### Screening crystals of space group F-43m that contain oxygen by band gap

Among 12 crystals of space group F-43m that contain oxygen, I looked for one with a band gap of 1.7 eV, within 0.2 eV. I calculated the band gap with AM05 in SIESTA 5.4.2, one candidate at a time. Each candidate's volume per atom is known from earlier calculations and is given in the following table.

```
candidate   volume per atom (Å³)
ZrSiO4                     23.57
Hg4TeO7                    17.54
NaLiTi4O8                  11.05
RbIO4                      25.30
BaMgHfTiO6                 12.86
TiSiO4                     20.71
MgHfTiPbO6                 12.62
CsLiMoO4                   21.43
KCaZrTaO6                  13.24
BaSrNiMoO6                 12.45
SiCO4                      13.61
HfSiO4                     23.13
```

Among crystals of space group F-43m that contain oxygen, the earlier calculations mostly pair a larger volume per atom with a larger band gap. I applied this rule only to crystals of space group F-43m that contain oxygen when choosing the next candidate.

The search began with HfSiO4, which gave a band gap of 5.4 eV. Since the result was too high, the next candidate needed a smaller volume per atom. I chose SiCO4, with 13.61 Å³, and got 6.1 eV. SiCO4 did not follow the rule of thumb: its result moved away from the target. So the volume per atom is only part of the picture, and the search continued. To bring the value down, I turned to a crystal with a smaller volume per atom. That was NaLiTi4O8, at 11.05 Å³, which gave 0.0 eV. Following a straight line through the last two results leads to a volume per atom of about 11.76 Å³. I ran BaSrNiMoO6, the nearest remaining candidate at 12.45 Å³, and obtained 0.5 eV. To bring the value up, I turned to a crystal with a larger volume per atom. That was KCaZrTaO6, at 13.24 Å³, which gave 2.6 eV. That is too high, so I moved to a crystal with a smaller volume per atom: MgHfTiPbO6, at 12.62 Å³. It gave 1.9 eV. The value is close enough to 1.7 eV, so this crystal is the one I wanted, found after six runs.